Goal: find the biaxial strain in the (001) plane at which the density of BeSO4 (I-4) reaches 2.53 g/cm³, within 0.01 g/cm³. We run PBEsol calculations in Quantum ESPRESSO. We can run the calculations only at -2, -1, 0, +1 and +2 %.

First run at 0 %: 2.46 g/cm³.

The current value is too low. Because stretching a crystal usually lowers its density, the search continues with −1 % and gets 2.49 g/cm³.

A straight line through the last two runs reaches the target at about −2.3 %. The nearest available setting is −2 %, and it gives 2.53 g/cm³.

This is within the tolerance, so the search stops here.